We seek the pressure at which Cu6PtIr3 (P-6m2) attains a change in volume per atom of -1.489 % to within 0.100 %, determining it through LDA calculations in SIESTA. It should be kept in mind that the available settings are limited to 2, 4, 6 and 8 GPa.

At 2 GPa, the initial calculation yields -0.706 %. A value that is too high at the very end of the range leaves only the settings on one side to be tried, and the search accordingly moved to 6 GPa, where the result was -2.248 %. Linear estimation from the two most recent results places the target near 4.0 GPa. The closest setting on offer is 4 GPa, where the result is -1.535 %. The result is therefore close enough to the target, and the search concluded after three runs.